**Finding the biaxial strain in the (0001) plane that gives ZrSe2 (CdI2 type) a chosen density**

The question is which biaxial strain in the (0001) plane brings the density of ZrSe2 (CdI2 type) to 5.53 g/cm³, within 0.01 g/cm³. Runs with r2SCAN+D3(BJ) in VASP are used to find it. The available runs cover the settings -2.25, -1.5, -0.75 and 0 %. No other setting can be run.

Starting at 0 %, the calculation returns 5.41 g/cm³. The last result was too low. The correction follows from the fact that stretching a crystal usually lowers its density. The next run was made at −0.75 %. This gave 5.47 g/cm³. Following a straight line through the two latest results, the target should lie near −1.50 %. The run is made at −1.5 % and yields 5.53 g/cm³. This result lies within the tolerance, so the search ends here.